### The maximum zone-centre phonon frequency without LO shift of crystals of two elements and a search for a target value

Which of 9 crystals of two elements has a maximum zone-centre phonon frequency without LO shift of 119 cm⁻¹, within 8 cm⁻¹? We calculate the maximum zone-centre phonon frequency without LO shift with r2SCAN in the unnamed plane-wave code, one candidate at a time.

From earlier calculations, each candidate has a known mean nearest-neighbour distance. The table collects them.

```
candidate  structure  mean nearest-neighbour distance (Å)
LaAs       rock salt                               3.1006
Ge7Sn           Pmm2                               2.4809
YAl3           Fm-3m                               2.9508
LaHg2         P6/mmm                               3.0708
Al3Ag          P-6m2                               2.8277
Ga3Cu2         P-3m1                               2.4653
YbSe       rock salt                               2.9116
CdS             P3m1                               2.5450
Al2O3            R3m                               1.8642
```

Among crystals of two elements, a larger mean nearest-neighbour distance mostly goes with a lower maximum zone-centre phonon frequency without LO shift, according to earlier results. That helps us pick the next candidate. We start with Ge7Sn. The result is 284 cm⁻¹. This is too high, so we go to a crystal with a larger mean nearest-neighbour distance. That is Al3Ag, with 2.8277 Å. Its result is 327 cm⁻¹. The rule of thumb fails for Al3Ag. Its result is further from the target. Other things matter besides the mean nearest-neighbour distance. We go on. We are above the target. So we look for a larger mean nearest-neighbour distance. LaAs, at 3.1006 Å, gives 121 cm⁻¹. It meets the target within the tolerance. We have found our crystal.